## Maximum gap near the Fermi level of ZnSiO3 (R-3) as a function of share of Si replaced by Sn

This search finds the share of Si replaced by Sn that brings the maximum gap near the Fermi level of ZnSiO3 (R-3) to 3.131 eV, with a tolerance of 0.040 eV. All runs were done with rev-vdW-DF2 in CP2K. Keep in mind that the geometries come from an earlier relaxation with HSE06. Keep in mind that the calculations are available at 0, 7.14, 12.5 and 25 % and at no other settings.

The first run, at 7.14 %, gives 3.625 eV.

That is too high, and a single run does not tell us which way to move. A second run at 25 % gives 3.111 eV.

That result is close enough to the target, and the search ends.

For reference, interpolating between the runs puts exactly 3.131 eV at about 24.31 %.